We search 8 crystals that contain oxygen for a band gap of 2.334 eV, within 0.040 eV. One candidate is calculated at a time, with RPBE+U in the unnamed code. Earlier calculations provide the mean nearest-neighbour distance for all candidates, as listed here.

| candidate | mean nearest-neighbour distance (Å) |
|---|---|
| SnSiO4 (Cmmm) | 1.87 |
| TiZn2SnO6 (C2/m) | 1.98 |
| HfTiZn2O6 (C2/m) | 1.99 |
| ZrTiZn2O6 (C2/m) | 1.99 |
| TiSiO4 (Cmmm) | 1.85 |
| SrCaTi2O6 (Cmmm) | 2.11 |
| SiGeO4 (Cmmm) | 1.84 |
| HfSiO4 (Cmmm) | 1.88 |

Among crystals that contain oxygen, a larger mean nearest-neighbour distance mostly goes with a larger band gap. Earlier results show this, and the search uses it. First candidate: SnSiO4. Result: 1.664 eV. The result is below the target. Next is HfTiZn2O6, whose mean nearest-neighbour distance is larger, at 1.99 Å. It gives 2.749 eV. Too high. We pick a candidate with a smaller mean nearest-neighbour distance, HfSiO4 (1.88 Å). The result is 1.855 eV. This falls short. The next candidate, TiZn2SnO6, has a larger mean nearest-neighbour distance of 1.98 Å. Its result is 2.308 eV. This crystal meets the target of 2.334 eV. The search ends here.